## Biaxial strain in the (001) plane as a route to a target volume per atom in ZrO2 (P4_2/nmc)

To find the biaxial strain in the (001) plane that brings the volume per atom of ZrO2 (P4_2/nmc) to 11.843 Å³ within 0.050 Å³, runs with r2SCAN+SOC in the unnamed plane-wave code are made at several settings. Runs could be performed at -3, -1.5, 0, +1.5 and +3 % and at no other settings.

A first calculation at −3 % gives 10.799 Å³. Here the value was too low, and stretching a crystal usually gives it more volume. The next setting chosen on that basis was 0 %, giving 11.300 Å³. A straight line through the last two runs reaches the target at about +3.3 %. The nearest available setting is +3 %, which gives 11.861 Å³. The result falls within the tolerance, which concluded the search.